Our question is at what biaxial strain in the (0001) plane the band gap of MoSeS (P-3m1) reaches 0.512 eV, allowing a tolerance of 0.030 eV. To answer it, we run calculations with rev-vdW-DF2 in VASP. Only -1.6, -0.8, 0, +0.8 and +1.6 % are available as settings for the runs, and any answer must be chosen from among them.

To get started, we calculate at -0.8 % and obtain 0.837 eV.

That lies above the target, and one run alone cannot tell us the direction. A second run at +0.8 % gives 0.514 eV. The result lies within the tolerance, which means the search is finished. Reaching 0.512 eV took two runs.